Among 9 crystals that contain iodine, I look for one with a volume per atom of 46.6 Å³, within 0.7 Å³, calculating one candidate at a time with PET-OMAD-S in UPET. The table below lists the mean atomic mass of each candidate, which is already known.

```
candidate      structure  mean atomic mass (u)
K6ICl5              Cmmm                  44.9
CsI3                Pnma                 128.4
Na2IF             P4/mmm                  48.0
CsNaI2            P4/mmm                 102.4
CuAgI2              P3m1                 106.3
Cs8Mg4SbAs3I4         P1                 100.7
Ca6As2PI3           C2/m                  66.8
CsSnIBrCl         P4/mmm                  98.8
CsRbSiI5Br          Imm2                 106.8
```

Earlier results for crystals that contain iodine show that those with a higher mean atomic mass mostly have a larger volume per atom, and I use that to guide the choice. I start with Cs8Mg4SbAs3I4, which gives 42.8 Å³. Too low, so I move to a higher mean atomic mass. CsRbSiI5Br has 106.8 u and comes out at 38.2 Å³. CsRbSiI5Br breaks the rule of thumb and lands further from the target. The mean atomic mass is only part of it. Since the result lies below the target, I pick CsI3, whose mean atomic mass is higher at 128.4 u. It gives 46.2 Å³. CsI3 meets the target with 46.2 Å³, after three runs.